Crystals that contain indium: selection by band gap

Among 14 crystals that contain indium, one is sought whose band gap lies within 0.06 eV of 1.41 eV. The band gap is obtained candidate by candidate from WC calculations in FLEUR. All structures used here had first been relaxed with PBEsol.

Each candidate's mean atomic mass, known beforehand, is given in the table below.

```
candidate   structure  mean atomic mass (u)
Al5InN6          P3m1                 27.81
MgIn4CdO8       F-43m                 51.71
Ce3In      Cu3Au type                133.80
Sc2GaInN4        Pmmm                 41.31
LuZnInNi        F-43m                103.47
AlIn3P4          Pmmm                 61.92
K2InAgBr6       Fm-3m                 78.03
YSc2InN4        I-4m2                 43.71
Li2InRhO4       P-3m1                 36.95
Ga3InAsP3        P3m1                 61.48
AlGaInAs3        Imm2                 72.72
AlIn4Sb4P        P4mm                100.43
Sc3InN          Pm-3m                 52.74
Sc3InN4          R-3m                 38.21
```

Among crystals that contain indium, a higher mean atomic mass has mostly gone with a smaller band gap in earlier results, and the choice is guided by this.

For LuZnInNi, the first candidate, the band gap comes out at 0.00 eV. The result falls short of the target. The next candidate is therefore Al5InN6, whose mean atomic mass is lower at 27.81 u, and it yields 1.46 eV. With the target of 1.41 eV met within the tolerance, the search ends here, after two runs, with this crystal.